### How the pressure can be chosen to give La2MgS4 (spinel) a required mean nearest-neighbour distance

We wish to determine the pressure that brings the mean nearest-neighbour distance of La2MgS4 (spinel) to 2.60 Å, to within 0.01 Å. The calculations are made in UPET 0.3.1 with PET-OMat-S. It should be kept in mind that runs are possible at 0, 1.5, 3 and 4.5 GPa and at no other settings.

Our starting point is 0 GPa, which gives 2.66 Å. The value so far is too high. We know that pressure usually brings the atoms closer together, so the next setting to try is 1.5 GPa. It gives 2.63 Å. Assuming a straight line through the two most recent points, we expect the target at about 3.0 GPa. The run at 3 GPa, the nearest available setting, gives 2.60 Å. With this result the target is met within the tolerance. In total the search required three runs.